**Finding the biaxial strain in the (001) plane that gives CaF2 (fluorite) a chosen volume per atom**

We want the biaxial strain in the (001) plane at which CaF2 (fluorite) has a volume per atom of 13.69 Å³, within 0.02 Å³. To find it, runs are made with PET-OMat-S in UPET. The choice of settings is limited to -1.5, -1, -0.5 and 0 %, and no further values can be calculated.

A first calculation at 0 % yields 13.99 Å³. The value so far is too high. Since stretching a crystal usually gives it more volume, the next setting to try is -1 %, which gives 13.79 Å³. A straight line through the last two runs reaches the target at about -1.50 %. The nearest available setting is -1.5 %, which gives 13.69 Å³. This is within the tolerance of the target, and the search is complete.